The strain along [001] under uniaxial stress at which SrSe (rock salt) attains a birefringence of -0.006, within 0.001, is sought through calculations with PBEsol in VASP 6.6.1. The computed data cover only the settings -2.4, -1.2, 0, +1.2 and +2.4 %.

The first run, at 0 %, gives 0.000.

The result exceeds the target, and a single run fixes no direction, so a trial at +1.2 % is made, giving -0.006. This meets the target within the tolerance and concludes the search.